We want the pressure at which Hf (hcp) has a volume per atom of 17.9 Å³, give or take 0.2 Å³. To find it we run PBEsol calculations with the unnamed code. Now, runs can be done at -2, -1, 0, 0.9, 2.1, 4.5, 9, 15 and 30 GPa, but not at any other setting.

First we try 4.5 GPa. That gives 20.8 Å³. What we have so far is too high. Physics helps here: pressure lowers the volume per atom. Following that, the next setting is 30 GPa, and it gives 17.8 Å³.

So we have hit the target of 17.9 Å³ within the tolerance, and it took two runs in total. For exactly 17.9 Å³, interpolation between the runs gives about 29.150 GPa.